Calculations with PBE in the unnamed code determine which share of Ga replaced by Al brings the mean nearest-neighbour distance of GaCo (CsCl type) to 2.482 Å, within 0.001 Å. Runs are possible only at the following settings: 0, 25, 50, 75 and 100 %.

The search starts at 25 %, which gives 2.489 Å.

Too high. A second run at 0 % is needed to see which way the value moves. It gives 2.496 Å.

Fitting a straight line to the last two results puts the target near 50 %. The run is made at 50 %, the nearest available setting, and gives 2.482 Å.

That lies within the tolerance, so no further run is needed. Total: three runs.